# Setting the mean nearest-neighbour distance of Si4SnC5 (I-4m2) through the pressure

Calculations with PBEsol, carried out in the unnamed plane-wave code, are used to find the pressure at which Si4SnC5 (I-4m2) has a mean nearest-neighbour distance of 1.922 Å, to within 0.002 Å. At settings other than 0, 5, 10 and 15 GPa, no runs could be done.

The first run, at 15 GPa, gives 1.881 Å. The current result is too low, and pressure usually brings the atoms closer together. This fixes the side on which the next setting is chosen. At 5 GPa the calculation gives 1.907 Å. A straight line fitted through the two latest points meets the target near -0.8 GPa. The closest setting available, 0 GPa, yields 1.922 Å. This lies within the tolerance, and the search ends after three runs.